This search goes through 8 crystals of space group F-43m that contain tungsten one at a time, calculating the net spin moment per atom with PBE in VASP, until one reaches 0.318 μB within 0.040 μB.

Earlier calculations give the following values of volume per atom for the candidates.

| candidate | volume per atom (Å³) |
|---|---|
| Mn22WB6 | 10.09 |
| TiNiCuW | 13.89 |
| VFe21WC6 | 9.86 |
| TaCo4W | 12.33 |
| TiCu4W | 13.34 |
| Fe22WB6 | 10.23 |
| TiNi4W | 12.43 |
| TiCo4W | 12.08 |

The choice is steered by earlier results for crystals of space group F-43m that contain tungsten, in which volume per atom and net spin moment per atom mostly move in opposite directions, a larger volume per atom going with a smaller net spin moment per atom. The first candidate is VFe21WC6, and its net spin moment per atom comes out as 1.212 μB. That is too high, so a crystal with a larger volume per atom is next: TiNi4W, whose volume per atom is 12.43 Å³. It gives 0.305 μB. This crystal meets the target of 0.318 μB, so no further candidates need checking.